Looking through crystals of four elements for the right minimum direct gap

Using the unnamed code with HSE06, I went through 16 crystals of four elements one at a time to find one with a minimum direct gap of 4.35 eV, within 0.20 eV. The crystal structures were relaxed with r2SCAN beforehand.

The candidates, with their mean atomic mass, which is known already:

```
candidate	mean atomic mass (u)
LaAl2BiO6 (R32)	49.8
ZnAg2GeTe4 (I-4)	108.0
AlGa2In2N5 (I-4m2)	46.6
ScIn2Cu3O6 (C2/m)	46.8
ZnCu2SiSe4 (I-4)	67.1
BaZnSO (Cmcm)	62.7
SiBPN4 (R3)	18.0
Na3Y2ScO6 (C2/m)	32.3
LaGa2BiO6 (I-42m)	58.3
In2SiGeO7 (Cm)	40.2
Ba2ZrTiO6 (Fm-3m)	51.0
Sc2GaIn2N5 (C2/m)	45.9
Ba2ZrTiO6 (P4/mmm)	51.0
SrCaTi2O6 (Fm-3m)	31.9
GaIn3Cd2O8 (R-3m)	54.8
MgSc2GeO6 (P2_1/c)	28.3
```

Earlier results for crystals of four elements show that those with a higher mean atomic mass mostly have a smaller minimum direct gap. That guides which candidate to try. LaGa2BiO6 goes first and comes out at 3.75 eV. Too low. Going to a lower mean atomic mass, I picked Ba2ZrTiO6 (Fm-3m) (51.0 u), which gives 3.87 eV. A straight line through the last two results puts the target at a mean atomic mass of about 21.8 u. Among the remaining candidates, SiBPN4 comes nearest, at 18.0 u. It gives 6.11 eV. A linear estimate from the two most recent results suggests a mean atomic mass of approximately 43.9 u. The nearest remaining candidate is Sc2GaIn2N5, with 45.9 u, which yields 2.71 eV. The last two results, joined by a straight line, point to a mean atomic mass of about 32.4 u. Among the candidates left, Na3Y2ScO6 is nearest, with 32.3 u, and gives 6.17 eV. A linear estimate from the two most recent results suggests a mean atomic mass of approximately 39.5 u. The nearest remaining candidate is In2SiGeO7, with 40.2 u, which yields 4.34 eV. This result fits, so this crystal is the answer and the search ends.